## Finding the biaxial strain in its plane that gives CdPbO2 (single layer) a chosen effective electron mass

We want the effective electron mass of CdPbO2 (single layer) at 0.639 mₑ, within 0.002 mₑ. Calculations with MS2 in VASP tell us which biaxial strain in its plane achieves this. PBEsol supplies the relaxed structures on which these calculations rest. The answer has to come from a fixed set of settings, because runs are possible only at -2, -1, 0, +1 and +2 %.

Our first setting is 0 %. It gives 0.667 mₑ.

The result is above the target. To find the direction, we run at +1 % as well, and obtain 0.638 mₑ.

We are now within the tolerance, so no further run is needed. The search takes two runs in total.